The aim is to identify, from 12 crystals of three elements, a crystal whose mean nearest-neighbour distance equals 2.0176 Å with a tolerance of 0.0400 Å. Candidates are calculated one after another with WC in SIESTA 5.4.2. Each candidate is listed below together with its mean atomic mass, which is known beforehand.

| candidate | structure | mean atomic mass (u) |
|---|---|---|
| AlGa2N3 | P3m1 | 34.74 |
| Ge5Sn2Te7 | C2/m | 106.70 |
| RbIO3 | R3m | 52.07 |
| Nb3VO8 | C2/m | 38.14 |
| Ti3AlGe | Pm-3m | 48.64 |
| TaCo6Mo | P4/mmm | 78.81 |
| Al3CoRu2 | P-3m1 | 57.00 |
| RuPbO3 | R3m | 71.25 |
| Sn3Te2S | P-3m1 | 107.23 |
| TiWN | P3m1 | 81.90 |
| NbPO5 | C2/c | 29.12 |
| Cd3Te2S | P-3m1 | 104.08 |

Earlier results for crystals of three elements indicate that those with a higher mean atomic mass mostly also have a larger mean nearest-neighbour distance, and this trend guides the choice of candidates.

The first candidate, TaCo6Mo, gives a mean nearest-neighbour distance of 2.5021 Å. The result is above the target, so Ti3AlGe, with a lower mean atomic mass of 48.64 u, is calculated next and gives 2.5147 Å. The result for Ti3AlGe moved away from the target, contrary to the rule of thumb, indicating that the mean atomic mass alone does not determine the outcome. The search therefore continues. With the value too high, a lower mean atomic mass is sought, and NbPO5 (29.12 u) is selected. It returns 1.6581 Å. Joining the two most recent results with a straight line indicates a mean atomic mass of roughly 37.31 u. Nb3VO8, at 38.14 u, is the closest remaining choice and returns 2.0038 Å. This crystal therefore meets the criterion of 2.0176 Å, and the search concludes after four runs.